The minimum direct gap of GaN (wurtzite) should come to 4.09 eV, give or take 0.01 eV. We vary the shear strain between [1-100] and [11-20] and compute the minimum direct gap with HISS in the unnamed code. Calculations exist for 0, +2.25, +4.5 and +6.75 % and for no other settings.

The first run, at 0 %, gives 4.23 eV.

After a first run at the end of the range that came out too high, only one direction is left. +2.25 % gives 4.16 eV.

The linear estimate is about +4.5 %. We use +4.5 %, the nearest setting, and obtain 4.09 eV.

This lies within the tolerance of the target. The search took three runs.

Below is the full list of runs, in the order they were made.

| strain (%) | minimum direct gap (eV) |
|---|---|
| 0 | 4.23 |
| 2.25 | 4.16 |
| 4.5 | 4.09 |